Strain along [100] under uniaxial stress and the density of Ti2NbCo9 (Cmmm)

At which strain along [100] under uniaxial stress does the density of Ti2NbCo9 (Cmmm) reach 8.759 g/cm³, within 0.007 g/cm³? PET-MAD-S 1.6 calculations in UPET 0.3.1 answer this. The answer is limited to the computed settings, which are 0, +1.2, +2.4 and +3.6 %.

The search begins at 0 % with a result of 8.810 g/cm³. So far the value is too high. It is known that stretching a crystal usually lowers its density. Accordingly +2.4 % is tried next and yields 8.709 g/cm³. A straight line through the last two runs reaches the target at about +1.2 %. The nearest available setting, +1.2 %, gives 8.758 g/cm³. This value is close enough to 8.759 g/cm³, so no further runs are needed. Total: three runs.